## Search over biaxial strain in the (001) plane for the in-plane stress of Al3GaSb4 (P-43m)

The question was at which biaxial strain in the (001) plane the in-plane stress of Al3GaSb4 (P-43m) reached −1.332 GPa, within 0.200 GPa. It was answered with PBEsol calculations in VASP. Runs were available for -2, -1, +1 and +2 %, and only for these.

The first run, at +2 %, gave 1.520 GPa. It is known that more stretching needs more tensile stress. With the value too high, −1 % was chosen next and gave −0.838 GPa.

Taking a straight line through the previous two runs, the target lay at about −1.6 %. −2 % was the nearest setting available and gave −1.735 GPa. Between the neighbouring settings −2 % and −1 %, the results bracketed the target of −1.332 GPa, yet neither lay within the tolerance. The nearer of the two was −2 %, at −1.735 GPa. Interpolating in a straight line gave about −1.6 % for the target.